Calculations with PBEsol+D3 in SIESTA are used to determine the share of Si replaced by Sn at which Si3Ge3N8 (Pm) attains a lattice parameter a of 8.2435 Å, to within 0.0300 Å. It should be kept in mind that the available settings are restricted to 0, 33.3, 66.7 and 100 %, and no calculation can be performed between or beyond them.

A first calculation at 0 % yields 7.8311 Å. The search began at an end of the available settings, where the result proved too low. With every remaining option on the opposite side, the natural next step was 66.7 %, and it produced 8.2385 Å. The value is within the tolerance, so the search stops at this point.